The goal is a density of 7.4 g/cm³ for TlBr (CsCl type), within 0.1 g/cm³. We vary the pressure and calculate with PBE in the unnamed code. Calculations are available only at -2, -1, 0, 0.9, 2.1, 4.5, 9, 15, 22.5 and 30 GPa.

At 0 GPa, the result is 7.1 g/cm³. So far the value is too low. The next setting is 2.1 GPa, chosen because pressure raises the density. It gives 7.7 g/cm³. A straight line through the last two points meets the target near 1.05 GPa. We take 0.9 GPa, the nearest setting, which gives 7.4 g/cm³. This value is close enough to 7.4 g/cm³. The search is complete after three runs.